**Searching over the strain along [1-100] under uniaxial stress for a wanted volume per atom in ZnSnSbAs (R3m)**

The question is at what strain along [1-100] under uniaxial stress the volume per atom of ZnSnSbAs (R3m) equals 27.48 Å³, give or take 0.03 Å³. Each run is a PBEsol calculation in the unnamed code. Only a fixed set of settings can be run here: -2, -1, 0, +1 and +2 %.

The search begins at 0 %, with a result of 27.72 Å³. So far the result is too high. We know that stretching a crystal usually gives it more volume. That points to -2 %, which gives 27.46 Å³. Close enough to the target of 27.48 Å³. The search ends after two runs. By interpolation between the runs, the exact target of 27.48 Å³ would lie at about -1.85 %.